## Density of ZnSnP2 (I-42d) against biaxial strain in the (110) plane, aiming for a target value

For ZnSnP2 (I-42d), at which biaxial strain in the (110) plane does the density come to 4.54 g/cm³ within 0.01 g/cm³? This is settled by SG4 calculations in VASP 6.6.1. Runs can only be done at 0, +1, +2 and +3 %. Nothing in between is available.

We begin at 0 %, which gives 4.61 g/cm³. +2 % was chosen next because stretching a crystal usually lowers its density and the last value was too high. It comes out at 4.48 g/cm³. The last two runs, joined by a straight line, point to roughly +1.1 %. Running at +1 %, the nearest available, gives 4.55 g/cm³. Inside the tolerance, so no further runs are needed. Three runs in all.